**Finding the thickness of a film with (11-20) faces that gives WC (WC type) a set work function**

At which thickness of a film with (11-20) faces would the work function of WC (WC type) come to 4.655 eV, within 0.002 eV? We answered this with PBE runs in VASP 6.6.1. The available runs covered 4.4, 5.8, 7.3 and 8.8 Å and no other settings.

The first run, at 5.8 Å, gave 4.650 eV.
As the value was too low and the direction unclear, we made a second run at 4.4 Å. The result was 4.532 eV.
Reversing direction, we ran at 7.3 Å, with a result of 4.656 eV.
It was within the tolerance, so the search stopped there.